Using Quantum ESPRESSO with PBEsol, runs at several values of the biaxial strain in the (11-20) plane are made until the volume per atom of YSc2In2N5 (R-3m) is within 0.020 Å³ of 12.486 Å³. Runs are available only at the following settings: -1, -0.5, 0, +0.5 and +1 %.

The first calculation is done at 0 % and comes out at 12.300 Å³. At this point the value is too low. We know that stretching a crystal usually gives it more volume. Following that, the next choice is +1 %, and the result is 12.476 Å³. That is within the tolerance of the target, so the search ends after two runs in total.